### Selection by substitution energy within arsenic-doped crystals

The aim of this search is to find which of 11 arsenic-doped crystals has a substitution energy of 1.104 eV, within 0.050 eV. The substitution energy is calculated for one candidate at a time with SevenNet-0 in SevenNet.

Earlier calculations give the following values of the change in volume per atom for the candidates.

| candidate | crystal structure | defect | change in volume (%) |
|---|---|---|---|
| Hf3Si2 | P4/mbm | As-doped, cell of 30 atoms | 0.184 |
| MgZn2HgS4 | P3m1 | As-doped, cell of 32 atoms | 0.973 |
| Li5CuSO2 | P4/mmm | As-doped, cell of 36 atoms | 1.709 |
| AlGa3Sb4 | Amm2 | As-doped, cell of 32 atoms | -1.349 |
| GaAgSe2 | I-42d | As-doped, cell of 32 atoms | -0.107 |
| HfTiW2Si4 | Pm | As-doped, cell of 32 atoms | 0.657 |
| Si | C2/m | As-doped, cell of 32 atoms | 0.240 |
| ZrCuSi2 | P4/nmm | As-doped, cell of 32 atoms | 0.465 |
| Al5BP2N4 | P3m1 | As-doped, cell of 48 atoms | 0.605 |
| CaPd2Ge2 | I4/mmm | As-doped, cell of 25 atoms | 0.145 |
| HgZnTe2 | P3m1 | As-doped, cell of 36 atoms | -1.439 |

The choice among the candidates draws on earlier results for arsenic-doped crystals, in which those with a larger change in volume per atom mostly also have a higher substitution energy.

The first candidate is As-doped Si, whose substitution energy comes out as -0.150 eV. The last result is too low, so a crystal with a larger change in volume per atom was taken next: As-doped Li5CuSO2, with a change in volume per atom of 1.709 %. It gave 2.388 eV. Joining the last two results by a straight line gives a change in volume per atom of about 0.966 % for the target. Among those left, As-doped MgZn2HgS4 (0.973 %) is nearest, and its result was 1.079 eV. As this agrees with the target of 1.104 eV, the crystal in question is the one sought, found after three runs.